**Crystals of space group Fm-3m screened for a target mean nearest-neighbour distance**

There are 9 crystals of space group Fm-3m to choose from. The aim is a mean nearest-neighbour distance of 2.2590 Å, within 0.0400 Å. Candidates are calculated one after the other with MACE-MPA-0+D3(BJ) in MACE 0.3.16.

Below, the candidates appear with their known mean atomic mass.

```
candidate   mean atomic mass (u)
Sr2TiMnO6                   37.4
Cs2TeI6                    128.3
BaCaTi2O6                   36.9
Cs2LiLaCl6                  62.4
Sr2SnPbO6                   59.7
RbKCd2F6                    46.3
Cs3InBr6                    99.3
K2TaNbO6                    44.8
Ba2TaBiO6                   76.1
```

The choice is guided by a trend. For crystals of space group Fm-3m, those with a higher mean atomic mass mostly show a larger mean nearest-neighbour distance.

First, K2TaNbO6 is calculated. Its mean nearest-neighbour distance is 2.1725 Å.

Too low. We move to a higher mean atomic mass and select Sr2SnPbO6, with 59.7 u. There the value is 2.2327 Å.

This crystal meets the requirement, and the search ends.